We want to find, among 12 crystals that contain bismuth, one whose volume per atom is 27.699 Å³ to within 0.600 Å³. Each candidate is calculated in turn with r2SCAN in VASP 6.6.1. The following table gives the known mean atomic mass for every candidate.

\begin{tabular}{lr}
\hline
candidate & mean atomic mass (u) \\
\hline
AuBi3 (Fm-3m) & 206 \\
LaLuBiSb (R3m) & 161 \\
Mg3Bi2 (P-3m1) & 98 \\
Ba2NbBiO6 (Amm2) & 67 \\
LuBi2BrO4 (P4/mmm) & 92 \\
In2BiP (R3m) & 117 \\
GaCu2BiO4 (P-3m1) & 59 \\
RbBiF4 (R-3m) & 62 \\
PdBi (Cmc2\_1) & 158 \\
Bi2O3 (P31c) & 93 \\
Sr2TaBiO6 (Pmm2) & 66 \\
TmNiBi (half-Heusler) & 146 \\
\hline
\end{tabular}

For crystals that contain bismuth, a higher mean atomic mass mostly goes with a larger volume per atom, as earlier results show. We use this to choose among the candidates.

The search opens with PdBi, whose volume per atom is 21.529 Å³. Being below the target, this points to a higher mean atomic mass, so we try AuBi3 at 206 u. It yields 27.818 Å³. The result agrees with 27.699 Å³ within the tolerance, so this is the crystal that was sought.